Matching a target phonon-limited resistivity at 300 K within crystals that contain molybdenum

Using PBEsol in the unnamed code, we calculate the phonon-limited resistivity at 300 K of 11 crystals that contain molybdenum one by one until one comes within 0.8 μΩ cm of 11.8 μΩ cm.

Here is the Fermi velocity of each candidate, taken from earlier calculations.

```
candidate	structure	mean Fermi velocity (×10⁵ m/s)
TiMo	P2_1/m	3.29
VMoC	P3m1	4.71
WMoC2	P-3m1	3.61
TiAlMo2	P4/mmm	3.89
PtIrWMo	Pmm2	5.30
NbWMo2	Cmmm	7.22
Rh3Mo	P-6m2	3.60
CoCu2Mo	P4mm	3.17
CuRuMo2	Cmmm	4.69
NbMo	P2_1/m	6.55
TaNbMo2	P4/mmm	6.99
```

In earlier results for crystals that contain molybdenum, the crystals with a lower phonon-limited resistivity at 300 K were mostly the ones with a higher Fermi velocity, so we use the Fermi velocity to guide the search.

We start with Rh3Mo, which gives 15.1 μΩ cm.

The result is above the target, so we move to a higher Fermi velocity and try TiAlMo2, at 3.89 ×10⁵ m/s. It gives 21.2 μΩ cm.

The result for TiAlMo2 moved away from the target, against the rule of thumb, so the Fermi velocity is not all that counts here. We carry on with the search. To bring the value down, we choose a crystal with a higher Fermi velocity, namely PtIrWMo (5.30 ×10⁵ m/s). The result is 11.8 μΩ cm.

This is close enough to the target of 11.8 μΩ cm, so the search ends with this crystal after three runs.